Which of 11 antimony-doped crystals has a maximum gap near the Fermi level of 1.22 eV, within 0.10 eV? Candidates were calculated one at a time using r2SCAN in the unnamed code.

The table below records the distance to the site's neighbours of each candidate, as obtained in earlier calculations.

| candidate | crystal structure | defect | mean distance to neighbours (Å) |
|---|---|---|---|
| Y2Si2O7 | P2_1/m | Sb-doped, cell of 44 atoms | 1.960 |
| MnBi2Se4 | C2/m | Sb-doped, cell of 28 atoms | 3.140 |
| GaP | zinc blende | Sb-doped, cell of 54 atoms | 2.544 |
| MgCd2Se3 | Cmc2_1 | Sb-doped, cell of 24 atoms | 2.891 |
| AlN | zinc blende | Sb-doped, cell of 54 atoms | 2.192 |
| Sn2Pb4Te5Se | P3m1 | Sb-doped, cell of 36 atoms | 3.074 |
| Al5In2As4P3 | R3m | Sb-doped, cell of 42 atoms | 2.657 |
| Ag3SeNO3 | R3c | Sb-doped, cell of 32 atoms | 1.918 |
| In2AsP | Pmn2_1 | Sb-doped, cell of 32 atoms | 2.774 |
| SnPb5Te4S2 | Pm | Sb-doped, cell of 24 atoms | 3.136 |
| MgHfIn2O6 | P-3m1 | Sb-doped, cell of 40 atoms | 2.341 |

Previous results for antimony-doped crystals had shown that a larger distance to the site's neighbours was mostly accompanied by a smaller maximum gap near the Fermi level, and the next pick was based on this.

The search started with Sb-doped MgCd2Se3, which gave 0.39 eV. The value was below the target. Sb-doped MgHfIn2O6 followed, with a smaller distance to the site's neighbours of 2.341 Å, and yielded 0.96 eV. The last two results, joined by a straight line, indicated a distance to the site's neighbours of roughly 2.090 Å. The next candidate was Sb-doped AlN (2.192 Å), giving 2.88 eV. The search ended without a match. Based on the results so far and the rule that guided the search, the wanted crystal was expected to have a distance to the site's neighbours between 2.192 Å and 2.341 Å, but none of the untried candidates fell in that range. The closest result was that of Sb-doped MgHfIn2O6, at 0.96 eV.